This section describes a search: at which thickness of a film with (11-20) faces does the minimum direct gap of Al2AsP (R3m) come to 1.93 eV, within 0.01 eV? The calculations were done with HSE06, using VASP. Structural relaxation was done beforehand with PBEsol. We can run the calculation at 5.9, 9.9, 13.8 and 17.7 Å, and at no other setting.

A first run at 13.8 Å yields 1.95 eV. The result lies above the target, but a single run says nothing about the direction. A second run at 5.9 Å gives 0.94 eV. The target is now bracketed by 5.9 Å and 13.8 Å. A run at 9.9 Å, in between, gives 1.93 eV. The result lies within the tolerance, which completes the search after three runs.